## Which of the crystals that contain nitrogen reaches a target minimum direct gap

Among 11 crystals that contain nitrogen, we look for a crystal whose minimum direct gap equals 2.01 eV within 0.09 eV. Each candidate is calculated in turn with LDA in CP2K 2026.2. For each candidate, the mean nearest-neighbour distance is known from earlier calculations and appears in the table below.

| candidate | mean nearest-neighbour distance (Å) |
|---|---|
| Al2NCl (Pmn2_1) | 2.07 |
| ScGaInN3 (Cm) | 2.01 |
| Sc4N3F3 (C2) | 2.05 |
| Ga2PN (P-4m2) | 2.09 |
| Al2GaInN4 (P-42m) | 1.93 |
| GaNO4 (I-4) | 1.45 |
| Y2ScGaN4 (R-3m) | 2.26 |
| ScAl2GaN4 (P3m1) | 1.91 |
| Ga2BrN (P-6m2) | 2.26 |
| CsYCdN2 (P-4m2) | 2.47 |
| YScAl2N4 (R-3m) | 2.14 |

We rely on earlier results for crystals that contain nitrogen, in which a larger mean nearest-neighbour distance mostly accompanies a smaller minimum direct gap, to select among the candidates. For Y2ScGaN4, the first candidate, we obtain a minimum direct gap of 1.29 eV. Being below the target, this points to a crystal with a smaller mean nearest-neighbour distance, and YScAl2N4, at 2.14 Å, yields 1.42 eV. Since the result is too low, the next candidate has a smaller mean nearest-neighbour distance. For ScGaInN3 (2.01 Å), we obtain 1.48 eV. The value falls short of the target, and we choose ScAl2GaN4, whose mean nearest-neighbour distance is smaller at 1.91 Å. It gives 3.02 eV. A linear estimate from the last two points suggests a mean nearest-neighbour distance near 1.98 Å. The closest remaining candidate is Al2GaInN4, at 1.93 Å, giving 2.09 eV. With 2.09 eV, Al2GaInN4 satisfies the target of 2.01 eV, and the search ends after five runs.